Adjusting share of N replaced by As to reach a target longitudinal speed of sound for AlN (wurtzite)

At which share of N replaced by As does the longitudinal speed of sound of AlN (wurtzite) come to 10.5 km/s within 0.2 km/s? This was determined from a series of PBEsol calculations performed with VASP. Runs are available at 0, 16.7, 66.7, 83.3 and 100 % and at no other settings.

We began at 83.3 %, which yields 6.1 km/s. Since the first value is below the target and its dependence on the setting is not yet known, a second run at 100 % was made. The result is 5.8 km/s. The last step went in the wrong direction, so the next run was made on the other side, at 66.7 %. It gives 6.6 km/s.

The change is in the correct direction but too small. A run at 16.7 %, further along, gives 9.1 km/s. The previous step fell short of the target while moving the right way. The next setting, 0 %, gives 10.5 km/s. With the target of 10.5 km/s now matched within the tolerance, the search ends after five runs.